For CuAuSn8 (C222), the volume per atom depends on biaxial strain in the (001) plane. The aim is a value of 25.715 Å³, within 0.030 Å³. The calculations are done with PBE in Quantum ESPRESSO. The settings at which a calculation may be performed are restricted to -1, -0.5, 0, +0.5 and +1 %.

The first result is 25.392 Å³. It comes from the run at 0 %.

So far the result was too low. It is known that stretching a crystal usually gives it more volume. That pointed to +0.5 % as the next setting. The run gave 25.543 Å³.

A linear estimate from the last two runs points to about +1.07 %. The run at +1 % is the nearest possible. Its value is 25.708 Å³.

The value is close enough to the target. No further runs are needed.